The aim is to find the pressure that brings the lattice parameter c of LiCoO2 (R-3m) to 13.54 Å, with a tolerance of 0.01 Å. Runs were done with PBEsol in VASP. Only a fixed set of settings can be used for the runs, namely 0, 1.5, 3 and 6 GPa.

At 0 GPa, a value of 13.80 Å is obtained. The value so far is too high. Since pressure usually shortens the lattice parameters, the next run uses 1.5 GPa, which gives 13.73 Å. A straight line through the last two runs reaches the target at about 5.6 GPa. The nearest available setting is 6 GPa, which gives 13.54 Å. With 13.54 Å at 6 GPa, the target of 13.54 Å is met. In total, three runs were needed.